Task: among 11 crystals that contain aluminium, find one with an estimated Vickers hardness of 20.32 GPa, within 0.20 GPa. I compute one candidate at a time, using r2SCAN in VASP. Known formation energies of the candidates, from earlier calculations:

```
candidate    structure  formation energy (eV/atom)
Al4Sb3As         P-43m                       −0.32
AlIn2As3         I-4m2                       −0.46
Al2Ga2SbAs3       Cmm2                       −0.43
AlInSbP           P3m1                       −0.33
Al2InSb3          P3m1                       −0.24
Al3SbAsP            Cm                       −0.49
AlN                R3m                       −1.68
Al4SbAs2P         Pmm2                       −0.53
Al2AsP          Pmn2_1                       −0.69
AlIn5N6           P31m                       −0.37
AlGaPN          Pmn2_1                       −0.57
```

Among crystals that contain aluminium, a higher formation energy has mostly gone with a lower estimated Vickers hardness in earlier results. This guides my choice.

Starting with Al4Sb3As: 5.27 GPa. Too low a result was obtained, and the next candidate, AlN, was picked for its lower formation energy of −1.68 eV/atom. Its result is 20.26 GPa. So this is the one, and I stop here.